Candidates: 11 crystals that contain tin. The maximum zone-centre phonon frequency without LO shift of each is calculated in turn with PET-MAD-S 1.6 in UPET 0.3.1 until one reaches 330.97 cm⁻¹ within 20.00 cm⁻¹.

The table below gives the mean atomic mass of every candidate, which is known beforehand.

```
candidate   structure  mean atomic mass (u)
GeSn2N4        P2_1/m                 52.30
AgAuPdSn2        P3m1                129.74
Ru4SiSn3           R3                 98.56
CuAuSn           R-3m                126.41
Si3Sn4Pb9        P3m1                151.49
Ta2GeSn         P-6m2                138.31
Si5GeSn2           Cm                 56.31
SnPb        NiAs type                162.95
NaSnP          P6_3mc                 57.56
Ba3SnO4        I4/mmm                 74.34
YSn3       Cu3Au type                111.26
```

For crystals that contain tin, earlier results show that those with a higher mean atomic mass mostly have a lower maximum zone-centre phonon frequency without LO shift. The next candidate is chosen on this basis. The first candidate is AgAuPdSn2, with a maximum zone-centre phonon frequency without LO shift of 164.29 cm⁻¹. Since the value falls short of the target, YSn3 is chosen next for its lower mean atomic mass of 111.26 u. Result: 142.13 cm⁻¹. Contrary to expectation, the result for YSn3 moved away from the target. This shows that the mean atomic mass does not account for everything. The search continues from here. Since the value falls short of the target, NaSnP is chosen next for its lower mean atomic mass of 57.56 u. Result: 329.54 cm⁻¹. This crystal is the one sought. The search is complete.